**Candidates among crystals that contain potassium for a specified effective electron mass**

Question: which of 9 crystals that contain potassium reaches an effective electron mass of 0.215 mₑ, within 0.005 mₑ? I compute candidates one by one using PBEsol in GPAW. Structures had been relaxed with r2SCAN prior to these runs. The table below lists the band gap of every candidate, taken from earlier calculations.

| candidate | structure | band gap (eV) |
|---|---|---|
| K2Na2H4Se3S | Cm | 2.42 |
| K5NaTe3 | P-62m | 1.07 |
| K3I2Cl | P-3m1 | 3.57 |
| KPbBr3 | Pnma | 3.16 |
| K2Na2H4SeS3 | Cm | 2.74 |
| K2PtC2 | P-3m1 | 0.93 |
| K2Te | antifluorite | 1.90 |
| K5NaS3 | P-62m | 1.40 |
| K2Sn2Se5 | C2/c | 0.89 |

Within crystals that contain potassium, earlier results link a larger band gap to a larger effective electron mass in most cases. I let this steer the search. I start with K2Te, which gives 0.270 mₑ. The result is above the target. Next is K5NaS3, whose band gap is smaller at 1.40 eV. It gives 0.304 mₑ. The result of K5NaS3 moved away from the target, against the rule of thumb, so the band gap is not all that counts. As the value is above the target, K2Sn2Se5 is chosen next for its smaller band gap of 0.89 eV, and it gives 0.213 mₑ. It matches the target of 0.215 mₑ, and I stop after three runs.